### The biaxial strain in the (11-20) plane needed for a target mean nearest-neighbour distance in Ga3AsPN (P3m1)

Goal: find the biaxial strain in the (11-20) plane that brings the mean nearest-neighbour distance of Ga3AsPN (P3m1) to 2.192 Å, give or take 0.001 Å. Method: PBEsol, code: VASP. Runs are possible only at 0, +1.2, +2.4 and +3.6 %.

We start at 0 % and get 2.179 Å. Our last value was too low, and since stretching a crystal usually moves its atoms apart, we know where to look next. The run at +2.4 % gives 2.190 Å. We moved in the right direction, just not far enough. The next run is at +3.6 %, further on, and gives 2.193 Å. 2.193 Å at +3.6 % meets the target of 2.192 Å, so we stop here after three runs. For exactly 2.192 Å, interpolation between the runs gives about +3.20 %.